We calculate the strain normal to the plane of TiSnPb2O6 (Pmm2) with PBEsol in VASP at several values of the biaxial strain in the (001) plane until it equals 2.59 % within 0.20 %. Only the settings -1.5, -0.75, +0.75 and +1.5 % are available for runs.

The run at -0.75 % comes out at 1.10 %.

Value too low. Since a crystal that is stretched in a plane usually gets thinner across it, next: -1.5 %, giving 2.60 %. This matches 2.59 % within the tolerance. The search ends after two runs.